For Zn2SeS (P3m1), the strain along [11-20] under uniaxial stress is sought at which the uniaxial stress equals 0.545 GPa within 0.100 GPa. The search uses PET-OMat-S as implemented in UPET 0.3.1. Only the settings -1.5, -0.75, +0.75 and +1.5 % are available for these runs.

At −0.75 %, the starting point, the result is −0.598 GPa. It is known that more stretching needs more tensile stress. With the present value too low, the search therefore moves to +1.5 %, which returns 1.175 GPa.

Fitting a straight line to the last two results puts the target at roughly +0.70 %. The closest setting that can be used is +0.75 %, and it gives 0.605 GPa. This falls within tolerance, so the search is complete after three runs.